Thickness of a film with (100) faces and the mean nearest-neighbour distance of Sc3In2N5 (C2/m)

The task is to find the thickness of a film with (100) faces at which Sc3In2N5 (C2/m) has a mean nearest-neighbour distance of 2.194 Å, to within 0.004 Å. Calculations with SevenNet-l3i5, run in SevenNet, are used for this. For this question, the available settings are 4.6, 9.2, 13.8 and 18.4 Å only.

We begin at 9.2 Å, which yields 2.162 Å. The value is too low. To learn which way it moves, a second run is made at 13.8 Å, and the result is 2.196 Å. This agrees with the target of 2.194 Å to within the tolerance, which ends the search after two runs.